Here we search for the share of N replaced by C that gives InN (wurtzite) a lattice parameter c of 5.765 Å, to within 0.004 Å. The calculations are done with r2SCAN, using VASP. Before we look for an answer, keep in mind that calculations can only be run at a fixed set of settings, namely 0, 5.56, 12.5 and 25 %.

The first run, at 0 %, gives 5.728 Å. A value that is too low at an extreme setting narrows the search a good deal: only the settings on one side are left. Following this, we move on to 12.5 %. The calculation gives 5.778 Å. The target lies between the results at 0 % and 12.5 %, so the next run is at 5.56 %, which lies between them. It gives 5.758 Å. Here no available setting gives the target. The neighbouring settings 5.56 % and 12.5 % give results on either side of 5.765 Å, yet both fall outside the tolerance. The nearest result comes from 5.56 %, which gives 5.758 Å. If we draw a straight line between the two results, it meets the target at about 8.0 %.